The task is to find a crystal with a Young's modulus of 108 GPa among 16 crystals that contain phosphorus. A result within 8 GPa counts. We run r2SCAN in VASP 6.6.1, one candidate at a time.

The table below lists the formation energy for each candidate. These values come from earlier calculations.

| candidate | formation energy (eV/atom) |
|---|---|
| Al4PN3 (P-43m) | −1.14 |
| In3AuP2Te2 (P-4m2) | −0.31 |
| B4P3N (P-43m) | −0.34 |
| Al2CuPSe2 (I-4m2) | −0.75 |
| In3P2N (P3m1) | −0.12 |
| KMg4As2P (P4/mmm) | −0.79 |
| In4SbAsP2 (P-42m) | −0.31 |
| In3AsP2 (Imm2) | −0.37 |
| Mg3P (Cu3Au type) | −0.14 |
| Al4Sb3P (Pmm2) | −0.33 |
| Al3As2P (I-4m2) | −0.66 |
| GaInP2 (R3m) | −0.40 |
| MgGeP2 (I-42d) | −0.40 |
| Al2PN (Pmc2_1) | −1.01 |
| Al4As3P (Amm2) | −0.66 |
| GaIn2Bi2P (I-4m2) | −0.10 |

For crystals that contain phosphorus, past results show a trend. When the formation energy is higher, the Young's modulus is mostly lower. We let this guide the search. Candidate one is Al4As3P, with a result of 118 GPa. Above the target, so the next candidate should have a higher formation energy. GaInP2, at −0.40 eV/atom, gives 108 GPa. This crystal meets the target, 108 GPa, and we stop after two runs.